Which of 12 films that contain gallium reaches an ionisation energy of 5.178 eV? A deviation of up to 0.030 eV is accepted. The candidates are calculated one after the other, using PBE in Quantum ESPRESSO 7.5.

Input data: the band gap of each candidate, from earlier calculations.

| candidate | crystal structure | film | band gap (eV) |
|---|---|---|---|
| Ga3AsP2(010) | Imm2 | 17.8 Å | 1.0 |
| Sc5GaN6(100) | C2/m | 13.5 Å | 0.3 |
| AlGa2InAs4(11-20) | R3m | 4.1 Å | 1.7 |
| Ga3In2P5(010) | Cm | 4.0 Å | 1.9 |
| AlGa5P6(010) | Cm | 17.5 Å | 1.1 |
| GaAlN2(100) | Pca2_1 | 13.7 Å | 2.1 |
| AlGaInN3(11-20) | P3m1 | 9.9 Å | 1.0 |
| ScGaO3(001) | C2/m | 5.9 Å | 2.7 |
| Li2AlGaO4(010) | C2/m | 7.2 Å | 2.6 |
| Al5GaAs4P2(010) | Cm | 6.0 Å | 0.4 |
| AlGa2In3N6(10-10) | P31m | 5.1 Å | 0.6 |
| Al2Ga3N5(110) | – | 8 Å, Al at the surface | 1.4 |

Earlier results cover films that contain gallium. Within this group, the ionisation energy is mostly higher when the band gap is larger. This trend guides the next choice.

Run 1: AlGaInN3(11-20). Result: 5.309 eV. The value lies above the target. So the next candidate should have a smaller band gap. AlGa2In3N6(10-10) is chosen, at 0.6 eV. Its result is 5.196 eV. Its value meets the target of 5.178 eV within the tolerance. The search stops with this crystal.